### Pressure as a route to a target density in C (diamond)

The aim is to find the pressure at which C (diamond) has a density of 3.602 g/cm³, within 0.004 g/cm³. Each run is a Tersoff calculation in LAMMPS. The available settings are 0, 3, 6, 9 and 12 GPa, and no others can be run.

At 12 GPa, the first value is 3.610 g/cm³. So far the result is too high. It is known that pressure raises the density. This points to 6 GPa as the next setting, which gives 3.566 g/cm³. The target is enclosed by the runs at 6 GPa and 12 GPa. The next run, at 9 GPa, lies between them and gives 3.588 g/cm³. Both 9 GPa and 12 GPa fall outside the tolerance, although the target of 3.602 g/cm³ lies between their results. They are neighbours, so no setting remains between them. The nearest result is that of 12 GPa, 3.610 g/cm³. A straight line through the two results meets the target near 10.9 GPa.